Here we search for the strain along [001] under uniaxial stress at which the minimum direct gap of MgZn5S6 (Cm) equals 2.20 eV to within 0.01 eV, using PBE in VASP. The settings we can compute are limited to 0, +1, +2 and +3 %.

The first run, at +3 %, gives 2.10 eV. A first run at the outermost setting gave a value that was too low. The only way to go from there is toward the other end, so we tried +2 % next and got 2.14 eV. The last step helped but did not go far enough, so we move on to +1 %. The result there is 2.17 eV. A straight line through the last two runs reaches the target at about 0.0 %. The nearest available setting is 0 %, which gives 2.20 eV. With that, the result is within the tolerance and the search is done.